Among 12 crystals that contain copper, we search for one with a minimum direct gap of 1.236 eV, within 0.070 eV. Candidates are calculated one at a time with r2SCAN in GPAW. The crystal structures were relaxed beforehand with LDA. Each candidate's mean atomic mass is already available, as listed below.

```
candidate  structure  mean atomic mass (u)
CuSbBr4         P2/m                 84.15
LiLa4CuO8       Cmmm                 53.87
GaCuO2      P6_3/mmc                 41.32
CuSbCl4         P2/m                 54.52
BaCuTeF       P4/nmm                 86.87
BaCuSeF       P4/nmm                 74.71
CuSbI4          P2/m                115.48
AlCuO2      P6_3/mmc                 30.63
GaCuSe2        I-42d                 72.80
CuScO2      P6_3/mmc                 35.12
BaCuSF        P4/nmm                 62.98
InCuO2      P6_3/mmc                 52.59
```

Earlier results for crystals that contain copper show that those with a higher mean atomic mass mostly have a smaller minimum direct gap, which guides the choice.

We start with GaCuSe2, which gives 0.721 eV. This is too low, so a crystal with a lower mean atomic mass is next: CuSbCl4, at 54.52 u. It gives 1.304 eV. The result is within tolerance, and the search ends with this crystal after two runs.